The aim is to find, among 9 crystals that contain gallium, a crystal whose effective electron mass is 0.242 mₑ within 0.007 mₑ. Each candidate is calculated in turn with LDA in GPAW 26.7.0. The crystal structures had been relaxed beforehand with a different method, PBE+D3(BJ). Earlier calculations provide the band gap for every candidate. The following table collects these values.

```
candidate         band gap (eV)
Ga3InSe3S (P3m1)          0.480
Ga4N3Cl3 (Cm)             1.779
Ga3SeS2 (C2/m)            0.992
AlGa2B3P6 (Amm2)          0.650
Ga5InTe6 (Cm)             0.591
AlGa2In3Se6 (Cm)          0.819
Li3Al2GaS6 (C2)           1.756
AlGa2B3N6 (Amm2)          2.477
LiGaNCl (R3m)             2.263
```

For crystals that contain gallium, earlier results link the band gap to the effective electron mass. Those with a larger band gap mostly have a larger effective electron mass. The search makes use of this trend.

For AlGa2In3Se6, the first candidate, the effective electron mass is 0.189 mₑ. Since the value is too low, Ga3SeS2 is taken next for its larger band gap of 0.992 eV. The result is 0.143 mₑ. Ga3SeS2 does not follow the rule of thumb, as its result moved away from the target. Other factors besides the band gap play a role. Since the value is too low, Li3Al2GaS6 is taken next for its larger band gap of 1.756 eV. The result is 0.241 mₑ. This crystal is the one that was sought. Its value matches the target of 0.242 mₑ within the tolerance.